Which of 10 crystals of four elements has a Debye temperature of 407 K, within 10 K? We calculate the Debye temperature for one candidate at a time. Each run uses PBEsol in VASP 6.6.1.

Earlier calculations give the mean nearest-neighbour distance of every candidate. These values are listed below.

| candidate | structure | mean nearest-neighbour distance (Å) |
|---|---|---|
| AlGa2InAs4 | P-42m | 2.485 |
| HfTi2CN2 | I4/mmm | 2.110 |
| AlB4As4N | R3m | 1.951 |
| Mg4Ni3AgSb4 | P-43m | 2.627 |
| Y2GaInN4 | P2/m | 2.290 |
| ZrTaCN | P4/mmm | 2.235 |
| Al2In2SbP3 | Amm2 | 2.468 |
| TaAlCoCu | P4mm | 2.505 |
| Al4Ga2As5P | P3m1 | 2.431 |
| ScGaCu2O4 | C2/m | 1.883 |

Earlier results for crystals of four elements show a trend. Those with a larger mean nearest-neighbour distance mostly have a lower Debye temperature. We use this to choose the next candidate.

1. The first calculation is for HfTi2CN2. It gives 730 K.
2. This is too high. So we pick a crystal with a larger mean nearest-neighbour distance: Mg4Ni3AgSb4, with 2.627 Å. It gives 329 K.
3. The last two results give a linear estimate. The target should lie at a mean nearest-neighbour distance of about 2.526 Å. Among those left, TaAlCoCu is closest at 2.505 Å. It yields 402 K.

The value agrees with 407 K within the tolerance. So this crystal is the one we wanted.